The target was a minimum optical phonon frequency of 260 cm⁻¹, within 1 cm⁻¹, for LiAlO2 (R-3m), to be reached by choosing the pressure. The calculations were done with PBEsol in Quantum ESPRESSO 7.5. The settings open to the runs were limited to 0, 1.5, 3 and 4.5 GPa.

A first run was made at 0 GPa, giving 251 cm⁻¹.

The value from the first run, made at the edge of the available settings, was too low. This left settings on one side only. 1.5 GPa came next and gave 260 cm⁻¹.

This met the target within the tolerance. In all, two runs were made.